## Searching crystals that contain sulfur for a wanted minimum direct gap

Goal: among 11 crystals that contain sulfur, one with a minimum direct gap of 3.148 eV, within 0.100 eV. I run r2SCAN in VASP 6.6.1 on the candidates one after the other. Before these runs, the structures were relaxed with LDA. I list the known mean atomic mass of every candidate here:

| candidate | structure | mean atomic mass (u) |
|---|---|---|
| LiYS2O8 | Amm2 | 24.00 |
| SrSnS2 | P2_1/c | 67.61 |
| ZnCd2SeS2 | Cm | 72.22 |
| Cs4WSO6 | P3 | 70.29 |
| Ga2S3 | Imm2 | 47.13 |
| MgZn4S5 | R3m | 44.61 |
| Na2S | antifluorite | 26.01 |
| PbS | rock salt | 119.63 |
| YNbSiGeS8 | I-4m2 | 44.92 |
| ZnPb2SeS2 | Cm | 103.81 |
| In2Cu2Se3S | C2 | 78.21 |

Among crystals that contain sulfur, a higher mean atomic mass has mostly gone with a smaller minimum direct gap in earlier results, so I let that guide the choice.

For ZnCd2SeS2, the first candidate, the result is 1.598 eV. Below target. Next candidate: MgZn4S5, mean atomic mass 44.61 u, which is lower. It gives 2.997 eV. The result is below the target, so I picked Na2S, with a lower mean atomic mass of 26.01 u. Result: 3.324 eV. Stopping the search. By the guiding rule and what I have computed, the mean atomic mass of the crystal I am after should sit between 26.01 u and 44.61 u. None of the remaining candidates lies there. Closest so far: MgZn4S5, at 2.997 eV.